### Finding the strain along [001] under uniaxial stress that gives LuGa5Co (P4/mmm) its wanted density

Which strain along [001] under uniaxial stress gives LuGa5Co (P4/mmm) a density of 8.542 g/cm³, within 0.006 g/cm³, is the question here, and calculations with r2SCAN in the unnamed plane-wave code settle it. Runs are available at -3, -2, -1 and 0 % and at no other settings.

The first run, at 0 %, gives 8.461 g/cm³. The value so far is too low. Since stretching a crystal usually lowers its density, the search moves to -1 %, which gives 8.502 g/cm³. Drawing a straight line through the two latest results puts the target near -2.0 %. At -2 %, the closest setting on offer, the result is 8.540 g/cm³. This meets the target of 8.542 g/cm³ within the tolerance, so no further runs are needed.

The runs discussed above appear in order in the following table.

\begin{tabular}{lr}
\hline
strain (\%) & density (g/cm³) \\
\hline
0 & 8.461 \\
-1 & 8.502 \\
-2 & 8.540 \\
\hline
\end{tabular}